For SiGe (R-3m), we look for the biaxial strain in the (10-10) plane that brings the maximum zone-centre phonon frequency without LO shift to 486.9 cm⁻¹, within 1.0 cm⁻¹. Each setting is calculated with Tersoff, using LAMMPS. Only the following settings can be run: 0, +1, +2 and +3 %.

Run 1 is at 0 %. It gives 506.2 cm⁻¹.

Next run: +2 %, which gives 493.4 cm⁻¹. It was chosen because the first run used a setting at one end of the range and gave too high a value, so all remaining candidates lie on one side.

A linear estimate through the two latest runs points to about +3.0 %. Taking the nearest setting, +3 %, we obtain 487.0 cm⁻¹.

Since this lies within the tolerance, the setting is accepted and the search ends.